To find a crystal with a Debye temperature of 151.6 K (tolerance 20.0 K) among 9 crystals of space group Cm, we calculated candidates individually with PET-OMAD-S in UPET. For each candidate, the table below lists the mean nearest-neighbour distance from earlier calculations.

| candidate | mean nearest-neighbour distance (Å) |
|---|---|
| Al2B3P4N | 1.8574 |
| Sc3AlBN5 | 1.8689 |
| B4P3N | 1.7792 |
| Cd4Te3S | 2.6710 |
| AlGaIn3N5 | 1.9873 |
| AlGaIn4As5P | 2.5237 |
| Ti3Mo3Si5 | 2.4361 |
| Al2In6Sb7As | 2.6810 |
| ZrSi2Ge2C | 2.1012 |

Among crystals of space group Cm, a larger mean nearest-neighbour distance has mostly gone with a lower Debye temperature in earlier results. The search was guided by this relation.

We began with AlGaIn4As5P, whose Debye temperature comes out as 266.4 K. With the value above the target, we turned to Cd4Te3S, whose mean nearest-neighbour distance is larger at 2.6710 Å, giving 163.5 K. The search among crystals stopped here, with the sought crystal identified after two runs.